## Selection from crystals that contain cadmium by band gap

The search covers 8 crystals that contain cadmium, with a target band gap of 1.287 eV and a tolerance of 0.010 eV. The band gap of one candidate at a time is calculated with HSEsol in VASP 6.6.1. The geometries used here had been relaxed with HSE06.

For every candidate, the mean atomic mass is known in advance, as listed here.

```
candidate	mean atomic mass (u)
Cd4HgTe4Se (Imm2)	124.0
GaCd2AgSe4 (I-42m)	89.8
CdCuAgSiTe4 (I-4)	102.8
Cd6SeS5 (P-62m)	76.1
ZnCdCu4Sn2S8 (C2)	57.9
GaInCd4Ag2Se8 (Amm2)	92.6
InCd2AgSe4 (I-42m)	95.4
Mg2ZnCdO4 (P3m1)	36.3
```

The choice of candidates follows a trend seen in earlier results for crystals that contain cadmium, where a higher mean atomic mass mostly goes with a smaller band gap.

1. The first candidate is CdCuAgSiTe4, with a calculated band gap of 1.067 eV.
2. The result is too low. The next candidate, GaCd2AgSe4, has a lower mean atomic mass (89.8 u) and gives 1.289 eV.

The result agrees with the target of 1.287 eV within the tolerance. The search ends with this crystal.